Calculations with PET-OMat-S in UPET are used to identify the share of P replaced by N that brings the lattice parameter b of Al3Ga2In3P8 (Cm) to 3.28 Å, within 0.03 Å. Calculations can be performed only at the following settings: 0, 12.5, 62.5, 87.5 and 100 %.

An initial calculation at 0 % yields 4.01 Å.

The search began at the edge of the range of settings, where the computed value proved too high. All remaining candidates lie on a single side, and among them 62.5 % is examined next, with a result of 3.57 Å.

Although the previous step moved toward the target, it fell short. The search continues further at 87.5 %, which yields 3.37 Å.

According to a linear estimate from the last two runs, the target lies at about 99 %. The calculation is carried out at 100 %, the nearest available setting, and produces 3.30 Å.

With this result the target of 3.28 Å is met within the tolerance, and the search is complete.